To find the biaxial strain in the (010) plane that brings the volume per atom of ScTaB2 (Pmn2_1) to 11.724 Å³ (within 0.020 Å³), a series of PBEsol calculations was run in VASP 6.6.1. Runs are available only at -0.75, 0, +0.75 and +1.5 %.

Starting at 0 % yields 11.854 Å³.

So far the value is too high, and stretching a crystal usually gives it more volume. On that basis -0.75 % is next. Outcome: 11.724 Å³. The result meets the target (11.724 Å³) within tolerance. Search complete.